Using the unnamed code and PBE, a series of runs was performed on CdS (wurtzite) to locate the thickness of a film with (10-10) faces at which its mean nearest-neighbour distance equals 2.48 Å within 0.01 Å. Results can be obtained at 7.3, 10.9, 14.5 and 18.1 Å, but not at intermediate or further settings.

The search begins at 18.1 Å, where the result is 2.53 Å. With the first run at the outermost setting and its value too high, only settings on the opposite side are left to consider. The next run, at 10.9 Å, gives 2.50 Å. The last step went in the right direction but not far enough, so the next run is at 7.3 Å, which gives 2.48 Å. This result is close enough to the target, within the stated tolerance, and the search ends at this point.

The complete set of runs, in the order in which they were made, is given in the following table.

| thickness (Å) | mean nearest-neighbour distance (Å) |
|---|---|
| 18.1 | 2.53 |
| 10.9 | 2.50 |
| 7.3 | 2.48 |